Task: among 12 crystals that contain oxygen, find one with a density of 3.7 g/cm³, within 0.1 g/cm³. Each candidate is calculated in turn with PET-MAD-S 1.6+D3(BJ) in UPET.

The mean atomic mass of each candidate is already known:

```
candidate  structure  mean atomic mass (u)
Ga2O3           Pbcn                 37.49
ZnCdO2        Pmc2_1                 52.45
Al2SiO5         Cmcm                 20.26
Cs2TaNbO6       Pmm2                 63.57
Li2TaNbO6         R3                 38.37
TaVO5           I4mm                 44.56
SrZrAl2O6     P4/mmm                 32.88
CaO        rock salt                 28.04
Mg2GeO4        P-3m1                 26.46
Mg3ZnO4        Pm-3m                 25.29
Mg6ZnO7         R-3m                 23.09
MgH2O2         P-3m1                 11.66
```

Earlier results for crystals that contain oxygen help here. In these, the density is mostly higher when the mean atomic mass is higher.

Start with TaVO5. The result is 4.4 g/cm³. Too high. Next is Li2TaNbO6, whose mean atomic mass is lower (38.37 u). The result is 6.2 g/cm³. The rule of thumb did not hold for Li2TaNbO6. Its result moved away from the target. The mean atomic mass is not all that counts. The search goes on. Since the result is too high, MgH2O2 comes next. Its mean atomic mass of 11.66 u is lower. The calculation gives 2.5 g/cm³. A straight line through the last two results puts the target at a mean atomic mass of about 20.32 u. Of those left, Al2SiO5 comes nearest, with 20.26 u. It gives 3.7 g/cm³. This crystal matches the target. The search ends.